Tuning the maximum zone-centre vibration frequency of Si (diamond): a search over share of Si replaced by Sn

At which share of Si replaced by Sn does the maximum zone-centre vibration frequency of Si (diamond) come to 182.2 cm⁻¹, within 20.0 cm⁻¹? Calculations with PET-OMat-S, run in UPET, are used to find out. Runs can be carried out at 0, 12.5, 62.5, 75 and 100 %, and nowhere in between.

The first run, at 75 %, gives 300.3 cm⁻¹.

Too high, but with only one point the direction is unclear. A second run at 12.5 % gives 474.1 cm⁻¹.

The change was in the wrong direction. At 100 %, on the opposite side, the result is 178.0 cm⁻¹.

The result is within the tolerance, and no further runs are needed.